Which of 13 crystals that contain selenium has a minimum direct gap of 0.481 eV, to within 0.050 eV? To answer this, the minimum direct gap is calculated with WC in ABINIT for one candidate at a time. These calculations start from structures that had already been relaxed with r2SCAN. The following table lists the candidates together with their known mean atomic mass.

```
candidate,mean atomic mass (u)
BeCdSeS (Pmm2),58.11
CaCu2SiSeS3 (Cm),46.30
AlCuSeS (Pmm2),50.39
Cd5TeSe2S2 (I-4m2),91.17
GaAgSeS (I2_12_12_1),72.16
MgCdSeS (Pmm2),61.94
ZrZnCu2Se4 (I-42m),74.95
HfPtSn2Se8 (C2/m),103.56
HgPbSe2 (P3m1),141.43
ZnCu2SiSeS3 (Cm),49.46
CdPbTeSe (P3m1),131.55
ScCuSeS (Pmm2),54.88
Pb5TeSe2S2 (I-4m2),138.57
```

For crystals that contain selenium, earlier results suggest that a higher mean atomic mass usually accompanies a smaller minimum direct gap, and the candidates are chosen with this in mind.

For CdPbTeSe, the first candidate, the calculation yields 1.050 eV. Being too high, this value points to a crystal with a higher mean atomic mass. HgPbSe2, with 141.43 u, is calculated next and gives 0.490 eV. With this value, the crystal meets the target of 0.481 eV and the search is complete after two runs.